Among 9 crystals of space group P-3m1 that contain sulfur, one with a formation energy of -1.374 eV/atom is sought. The tolerance is 0.050 eV/atom. Candidates are calculated one after the other with PBEsol in SIESTA. Each candidate's mean atomic mass is given in the following table.

```
candidate  mean atomic mass (u)
Hg2PbS3                  117.43
Sr2MgS3                   49.29
Mg2SnS3                   43.92
Au3Bi2PS6                102.68
Ba2TiSbS6                 63.66
Ag3Bi2PS6                 80.41
Cu3Bi2PS6                 69.33
MgPb2SeS2                 96.97
Na3Bi2PS6                 59.19
```

The candidates are crystals of space group P-3m1 that contain sulfur. For such crystals of space group P-3m1 that contain sulfur, earlier results link a higher mean atomic mass with a higher formation energy in most cases. The choice relies on this link. First candidate: Sr2MgS3. The calculation gives -2.033 eV/atom. That is too low. The next candidate has a higher mean atomic mass. It is Ag3Bi2PS6, with a mean atomic mass of 80.41 u. It gives -0.210 eV/atom. Linear estimate: the target lies at a mean atomic mass of about 60.54 u. Among those left, Na3Bi2PS6 is closest, with 59.19 u. It gives -0.718 eV/atom. After three runs, the search stops. The wanted crystal should have a mean atomic mass from 49.29 u to 59.19 u. That follows from the results and the rule used so far. No candidate left to try lies in this interval. The closest result is that of Na3Bi2PS6, with -0.718 eV/atom.